Which of 10 films that contain aluminium had an electron affinity of 4.21 eV, within 0.09 eV? To find out, we calculated the electron affinity of one candidate at a time, using rev-vdW-DF2 in CP2K. All structures had been relaxed with r2SCAN before we ran the calculations described here.

Earlier calculations had given us the band gap for each candidate. The table below lists them.

| candidate | crystal structure | film | band gap (eV) |
|---|---|---|---|
| GaAlN2(010) | Cm | 6.3 Å | 2.28 |
| Al4GaSb5(010) | Imm2 | 10.9 Å | 0.62 |
| ScAl5N6(010) | C2/m | 8.8 Å | 0.82 |
| AlGa3PN3(010) | Cm | 5.0 Å | 1.29 |
| AlInTl2Se4(100) | I-42m | 12.0 Å | 0.85 |
| Al2GaAsP2(010) | Imm2 | 5.9 Å | 0.43 |
| AlInO3(10-10) | P6_3/mmc | 11.4 Å | 1.26 |
| AlAs(10-10) | wurtzite | 13.9 Å | 1.52 |
| AlBN2(11-20) | R3m | 5.7 Å | 2.68 |
| Sc3AlN4(11-20) | R-3m | 6.2 Å | 1.15 |

Our choice was guided by earlier results for films that contain aluminium. In those, a larger band gap had mostly come with a smaller electron affinity.

1. The first candidate was GaAlN2(010), and its electron affinity came out as 3.74 eV.
2. This was too low, so next we chose a crystal with a smaller band gap: AlGa3PN3(010), whose band gap is 1.29 eV. It gave 4.26 eV.

This was the crystal we had been looking for, so the search stopped here.